We require the pressure that brings the lattice parameter b of TaNbSe5 (Cmcm) to 11.13 Å (tolerance 0.04 Å). Runs were made with VASP 6.6.1 at the PBE level. The settings that can be calculated are 0, 1, 2 and 3 GPa. Values in between cannot be run.

We began at 0 GPa, which gives 11.98 Å. Because pressure usually shortens the lattice parameters, a value that is too high points towards 1 GPa. That setting is run next and yields 11.73 Å. On a linear estimate the target lies at roughly 3.4 GPa, so the next run was at 3 GPa. It gives 11.14 Å. This is within tolerance of the target, so the search ends after three runs.